The task is to find the thickness of a film with (11-20) faces at which MgZnSeS (P3m1) has a minimum direct gap of 2.76 eV. A deviation of 0.05 eV is allowed. Each run is a calculation with LDA, done in SIESTA. Calculations are available only at 4, 8.1, 12.1 and 16.1 Å.

The first setting is 4 Å. The value there is 3.35 eV.

Since the first run sits at the end of the range and gives a value that is too high, only one direction is open. We try 12.1 Å. This gives 2.53 eV.

The results at 4 Å and 12.1 Å lie on either side of the target. We try 8.1 Å, which lies between them. The result is 2.78 eV.

The target of 2.76 eV is reached within the tolerance. The search ends after three runs.